Shear strain ε_xy and the minimum direct gap of BAs (zinc blende)

Calculations with PBE in the unnamed code are used to find the shear strain ε_xy at which BAs (zinc blende) attains a minimum direct gap of 3.13 eV, to within 0.02 eV. Runs can be carried out at 0, +0.29, +0.57, +0.86, +1.14, +1.43, +1.71 and +2 %, and at no other setting.

The opening run is made at 0 % and gives 3.26 eV. The value from the first run, made at the end of the available range, is too high. The search accordingly moves to the settings that remain on one side, beginning with +0.86 %, which gives 3.06 eV. The last two runs, joined by a straight line, point to roughly +0.56 %. At +0.57 %, the closest setting that can be used, the result is 3.13 eV. After three runs, the search ends at +0.57 %, where the value of 3.13 eV meets the target.

The following table gives all runs in the order in which they were carried out.

| strain (%) | minimum direct gap (eV) |
|---|---|
| 0 | 3.26 |
| 0.86 | 3.06 |
| 0.57 | 3.13 |